# Finding the biaxial strain in the (100) plane that gives Ti3VO8 (C2/m) a chosen mean nearest-neighbour distance

The aim is to find the biaxial strain in the (100) plane at which the mean nearest-neighbour distance of Ti3VO8 (C2/m) reaches 1.9291 Å, within 0.0010 Å. Calculations with PBEsol in Quantum ESPRESSO 7.5 are used to answer this. The choice is limited to -1.5, -0.75, 0, +0.75 and +1.5 %, because runs were possible only at these settings.

The search begins at 0 %, and the result there is 1.9217 Å. Up to this point the value was too low. It is known that stretching a crystal usually moves its atoms apart, so the search moved to +1.5 % and obtained 1.9323 Å. A linear estimate based on the last two runs points to about +1.05 %. We therefore run at +0.75 %, the closest available setting, and obtain 1.9268 Å. Both +0.75 % and +1.5 % miss the target of 1.9291 Å, one from above and one from below, and no setting lies between them. The closer one is +0.75 %, which gave 1.9268 Å. Drawing a straight line between the two results gives about +1.06 % for the target.